Searching among crystals that contain gallium for a crystal with a prescribed maximum zone-centre phonon frequency without LO shift

In this protocol the maximum zone-centre phonon frequency without LO shift of 16 crystals that contain gallium is calculated one crystal after the other with PET-OMAD-S in UPET until one of them reaches 132 cm⁻¹ within 30 cm⁻¹. For every candidate the mean atomic mass is known in advance, and it is given in the table below.

```
candidate,structure,mean atomic mass (u)
Ga2HgS4,I-4,66.9
Li2Ga2InAs,P3m1,57.2
Ga3InSb3N,R3m,87.9
YGaBN3,P3m1,35.2
Ga3Ni2,P-3m1,65.3
GaTlTeSe,Fmmm,120.2
ScGaPd2,Heusler,81.9
Ga2In3AsN6,P3m1,53.6
GaInSe2,R-3m,85.6
Ga2InBi2As,Cm,124.5
AlGa3SbN3,Pmm2,50.0
Al5GaPN5,P3m1,25.5
AlGaIn6N8,Pm,56.1
Al3Ga5As5N3,P3m1,52.9
Ga5Sb4As,P4/mmm,91.1
Al2GaInSb4,Pm,90.7
```

In earlier results for crystals that contain gallium, those with a higher mean atomic mass have mostly shown a lower maximum zone-centre phonon frequency without LO shift, and the selection of candidates relies on this. The search starts with ScGaPd2, whose maximum zone-centre phonon frequency without LO shift is calculated to be 234 cm⁻¹. This is too high, so the next candidate should have a higher mean atomic mass. We choose Ga5Sb4As, whose mean atomic mass is 91.1 u, and obtain 142 cm⁻¹. With this value inside the tolerance, the crystal sought has been found, and the search ends after two runs.